## LiInO (P4/mmm): search over biaxial strain in the (001) plane for a target density

Task: find the biaxial strain in the (001) plane at which the density of LiInO (P4/mmm) reached 6.13 g/cm³, within 0.01 g/cm³. Calculations were run with LDA in ABINIT 10.8.3. We could run the calculations at -2.25, -1.5, -0.75 and 0 %, and at no other settings.

A first calculation at 0 % gave 6.04 g/cm³. The value so far was too low. Since stretching a crystal usually lowers its density, the next run used -1.5 %, on the side this pointed to, and gave 6.21 g/cm³. A linear estimate placed the target at about -0.79 %. The run was made at -0.75 % instead, as the nearest possible setting, and gave 6.13 g/cm³. The result lay within the tolerance, so the search stopped there.